Using VASP 6.6.1 with PBEsol, I went through 12 crystals that contain sodium one at a time to find one with a formation energy of −1.84 eV/atom, within 0.10 eV/atom.

For each candidate, the volume per atom from earlier calculations is as follows.

```
candidate   structure  volume per atom (Å³)
NaYF4            R-3m                 13.74
NaYAu5Ir5        Cmm2                 18.34
Na3CoF6         Fm-3m                 13.27
K2NaP          P6_3mc                 31.18
Cs2NaAlH6       Fm-3m                 15.22
BaNa2CdSb2     Pmc2_1                 30.47
NaLiCrO4         Cmcm                 12.47
NaAg        CsCl type                 21.29
Na6ZnSb2         C2/m                 27.58
NaReO4         I4_1/a                 13.94
Na2CrNiF7        Imma                 12.22
Na2TaNbS6          R3                 20.94
```

Among crystals that contain sodium, a larger volume per atom has mostly gone with a higher formation energy in earlier results, so the search uses that as a guide. Starting with NaAg, the calculated formation energy is 0.13 eV/atom. The result is above the target, so the next candidate should have a smaller volume per atom. Na2CrNiF7 has 12.22 Å³ and comes out at −2.45 eV/atom. A linear estimate from the two most recent results suggests a volume per atom of approximately 14.36 Å³. The nearest remaining candidate is NaReO4, with 13.94 Å³, which yields −1.78 eV/atom. So this crystal is the one, and no further candidates need checking.